# Screening crystals that contain iron for a target Young's modulus

The aim is to find, among 11 crystals that contain iron, one with a Young's modulus of 227.51 GPa within 2.00 GPa. Candidates are calculated one by one using MEAM in LAMMPS.

For reference, the table below lists the volume per atom of every candidate, taken from earlier calculations.

| candidate | structure | volume per atom (Å³) |
|---|---|---|
| FeNi4 | C2/m | 11.2 |
| MnFe4Co3 | Pm | 11.6 |
| Mn3Fe5 | Im-3m | 11.9 |
| FeCo8Ni3 | P-31m | 11.1 |
| MnFeNi | I4mm | 11.8 |
| MnFe2Ni3 | P4/mmm | 11.6 |
| Fe3Ni | Fm-3m | 11.7 |
| MnFe5Co | Cm | 11.7 |
| Mn2FeCoNi12 | I4/mmm | 11.2 |
| Fe2Co3Ni3 | Pmmm | 11.3 |
| CrFeNi2 | Pmmm | 11.4 |

The choice of candidate is guided by earlier results for crystals that contain iron: in these, the volume per atom and Young's modulus mostly move in opposite directions, so a larger volume per atom points to a lower Young's modulus.

1. For the first candidate, MnFeNi, the result is 145.70 GPa.
2. The result lies below the target. We therefore move to a smaller volume per atom and try FeCo8Ni3 (11.1 Å³), which gives 227.30 GPa.

With this result inside the tolerance, the crystal sought has been found.